**Finding a target density among crystals of space group P-42m**

Using SIESTA with vdW-DF-cx, we calculate the density of 9 crystals of space group P-42m one at a time, until one reaches 6.074 g/cm³ within 0.090 g/cm³.

For every candidate the mean atomic mass is known in advance, as listed below.

| candidate | mean atomic mass (u) |
|---|---|
| LiTaCu2Te4 | 103.2 |
| Al2GaInN4 | 36.8 |
| B4AsPN2 | 22.1 |
| Al4AsPN2 | 30.2 |
| Ga4AsPN2 | 51.6 |
| LiTaCu2Se4 | 78.9 |
| Mg3Sb2As2P2 | 58.7 |
| LiTaCu2S4 | 55.4 |
| In4AsPN2 | 74.1 |

To choose among the candidates, we use a trend seen in earlier results for crystals of space group P-42m: those with a higher mean atomic mass mostly show a higher density.

Our starting candidate is LiTaCu2Se4. Its density turns out to be 5.322 g/cm³.

The result is below the target. We therefore choose a candidate with a higher mean atomic mass, namely LiTaCu2Te4 at 103.2 u, and obtain 6.102 g/cm³.

Since this falls within the tolerance, this crystal is the answer, found after two runs.